Tuning the mean nearest-neighbour distance of MgCd2HgSe4 (Pmm2) by varying the strain along [010] under uniaxial stress

Here it is shown how the strain along [010] under uniaxial stress can be found at which the mean nearest-neighbour distance of MgCd2HgSe4 (Pmm2) equals 2.634 Å to within 0.001 Å. Each run is a calculation with PBE in VASP. Runs are restricted to a fixed set of settings, namely -3, -1.5, 0, +1.5 and +3 %.

The search is started at 0 %, where 2.645 Å is obtained. A value that is too high has been obtained. As stretching a crystal usually moves its atoms apart, the next run is made at -1.5 %. This run yields 2.639 Å. The next setting is found with a straight line through the last two runs, which meets the target at about -2.7 %. At -3 %, the nearest setting available, a value of 2.633 Å is obtained. The target is reached at -3 % with 2.633 Å, and no further runs are needed.